We look for the biaxial strain in the (001) plane at which the maximum atomic spin moment of Zr2VRu3Si3 (Amm2) reaches 0.97 μB, within 0.01 μB, using PBE in VASP. Geometries were relaxed with PBEsol before the runs reported here. We can run at -1, 0, +1 and +2 % only.

At 0 %, the first result is 0.92 μB. The value is below the target. With only one point, the direction is unclear, so we try +2 % and get 0.99 μB. From a straight line through the two latest results, the target should lie near +1.4 %. The closest setting, +1 %, gives 0.97 μB. Since this falls within the tolerance, no further run is needed.

Each of the runs just described is listed below, in the order in which it was made.

```
strain (%)  max. spin moment of an atom (μB)
0                                       0.92
2                                       0.99
1                                       0.97
```